### Tuning the minimum optical phonon frequency of Cu2O (Pn-3m) by pressure

The question for Cu2O (Pn-3m) is which pressure puts its minimum optical phonon frequency at 51 cm⁻¹, allowing 1 cm⁻¹ either way. We find out with PBEsol calculations in VASP. The settings available for the runs were 0, 5, 10, 15 and 20 GPa, and no others.

Our first run is at 0 GPa, and it comes out at 65 cm⁻¹.

With the first run at an extreme setting and its value too high, every remaining setting lies on one side of it. Of these, we take 5 GPa next, and it gives 59 cm⁻¹.

From the last two runs, a linear estimate gives about 11.7 GPa. We take the nearest available setting, 10 GPa, and obtain 54 cm⁻¹.

A straight line through the last two runs reaches the target at about 13.0 GPa. The nearest available setting is 15 GPa, which gives 51 cm⁻¹.

The result is within the tolerance, so the search is complete after four runs in total.